Which of the crystals that contain germanium comes closest to the wanted band gap

Among 10 crystals that contain germanium, one is sought whose band gap equals 1.18 eV to within 0.10 eV. Candidates are calculated one by one with r2SCAN+rVV10 in VASP. Prior to the calculations, each structure was relaxed using PBEsol.

Known values of mean atomic mass for the candidates are listed below.

| candidate | mean atomic mass (u) |
|---|---|
| Ti4Ni4SiGe3 (P-43m) | 56.0 |
| Ge3Sn3N8 (P-6) | 49.0 |
| Si2GeSnO8 (Pmmm) | 31.3 |
| RuGe (P2_13) | 86.8 |
| TaSi4Ge5 (I-4m2) | 65.6 |
| Ge2SnSe2S (P3m1) | 75.7 |
| SiGe5N8 (R-3m) | 35.9 |
| TiGeSnC (P3m1) | 62.8 |
| SiGe3C (R3m) | 51.6 |
| SiGe3Sn2 (P3m1) | 80.6 |

Earlier results for crystals that contain germanium show that those with a higher mean atomic mass mostly have a smaller band gap. This guides the choice.

The calculation for Si2GeSnO8, the first candidate, yields 3.08 eV. The value lies above the target. Next comes TiGeSnC, which has a higher mean atomic mass, namely 62.8 u, and gives 0.00 eV. By a linear estimate from the last two results, the target corresponds to a mean atomic mass near 50.7 u. SiGe3C, with 51.6 u, is the closest remaining candidate and gives 0.00 eV. A value below the target calls for a lower mean atomic mass. The choice is SiGe5N8, whose mean atomic mass is 35.9 u, and its result is 2.65 eV. A linear estimate places the target at a mean atomic mass of about 44.6 u. Among those not yet calculated, Ge3Sn3N8 comes closest with 49.0 u. It yields 1.16 eV. The search is complete. This crystal is the one that was looked for.